Tuning the volume per atom of WSiC2 (P3m1) by biaxial strain in the (0001) plane

Here we look for the biaxial strain in the (0001) plane at which the volume per atom of WSiC2 (P3m1) equals 11.74 Å³, within 0.02 Å³, based on PET-OMat-S calculations in UPET 0.3.1. Runs are available only at the following settings: 0, +0.75, +1.5 and +2.25 %.

At +1.5 %, the starting point, the result is 11.99 Å³. So far the result is too high. It is known that stretching a crystal usually gives it more volume, which points the search toward +0.75 %. That run gives 11.87 Å³. A straight line through the last two runs reaches the target at about -0.06 %. The nearest available setting is 0 %, which gives 11.73 Å³. The result lies within the tolerance, and the search is finished.